Our aim is to tune the biaxial strain in the (001) plane until the volume per atom of BaCaTi2O6 (P4/mmm) equals 12.25 Å³ within 0.04 Å³, with every step computed using PBEsol in VASP. The calculations, however, can only be carried out at 0, +1.5, +3 and +4.5 %, and at no other settings.

We begin at 0 %, where the calculation yields 12.00 Å³. The result up to this point is too low. It is known that stretching a crystal usually gives it more volume, so the setting has to be shifted accordingly, and with +3 % the calculation gives 12.52 Å³. Drawing a straight line through the two latest results, we expect the target near +1.4 %. We therefore run at +1.5 %, the closest setting available, and obtain 12.25 Å³. This lies within the tolerance of the target, so the search ends here.